The task is to bring the volume per atom of Ti2InN (P6_3/mmc) to 13.86 Å³, within 0.01 Å³, by changing the strain along [11-20] under uniaxial stress. Each run is a PBEsol calculation in VASP 6.6.1. The available settings are -2.25, -1.5, -0.75 and 0 %. Runs at any other setting are not possible.

The first setting is −0.75 %. It gives 13.97 Å³.
From physics we know that stretching a crystal usually gives it more volume. The current value is too high, so we move to −2.25 %. The result is 13.86 Å³.
This meets the target. The search is over after two runs.